This section identifies which of 13 crystals that contain selenium has a density of states near the Fermi level of 0.316 states/eV per atom, within 0.020 states/eV per atom. We calculated candidates one by one with PBE in Quantum ESPRESSO 7.5. We took the structures from earlier relaxations with PBEsol. The mean atomic mass of each candidate is known and given in the table.

| candidate | structure | mean atomic mass (u) |
|---|---|---|
| HgPbTeSe | R3m | 153.6 |
| Ti2Se2O | P-6m2 | 53.9 |
| FeSe3C | R-3c | 61.0 |
| Sc2ZrAs2Se2 | Pmmm | 69.8 |
| ZnPbSeS | P4/mmm | 95.9 |
| TaSbSe5 | I4mm | 99.7 |
| Bi2P2Se3 | R-3m | 102.4 |
| TaPbSeO3 | Amm2 | 85.9 |
| KVSe2 | C2/c | 62.0 |
| TlCu4Se3 | P4/mmm | 86.9 |
| TaPt2Te2Se4 | C2/m | 126.9 |
| NaNiSe2 | C2/c | 59.9 |
| ZnCdTeSe | R3m | 96.1 |

Earlier results for crystals that contain selenium show that those with a higher mean atomic mass mostly have a lower density of states near the Fermi level. We used this to guide the choice. KVSe2 was calculated first. It gives 0.598 states/eV per atom. The value is too high. The next candidate, Bi2P2Se3, has a higher mean atomic mass of 102.4 u and gives 0.268 states/eV per atom. The linear estimate for the mean atomic mass is 96.5 u. Among those left, ZnCdTeSe is closest, at 96.1 u. Its value is 0.324 states/eV per atom. It is therefore the crystal we were looking for. The search took three runs.